### Which strain along [11-20] under uniaxial stress sets the transverse strain of CdCu2 (P6_3/mmc) to a given value

Calculations with PBEsol in VASP 6.6.1 were used to find the strain along [11-20] under uniaxial stress at which the transverse strain of CdCu2 (P6_3/mmc) is 0.41 %, within 0.07 %. Only -2, -1, +1 and +2 % can be run, and nothing in between.

Starting at -2 % gives 0.77 %. Current result: too high. A crystal that is stretched in one direction usually shrinks across it, so the correction points one way, and -1 % is the next run. It gives 0.38 %. That is within the tolerance of the target, so the search stops here after two runs. The exact value 0.41 % lies at about -1.08 %, by interpolation between runs.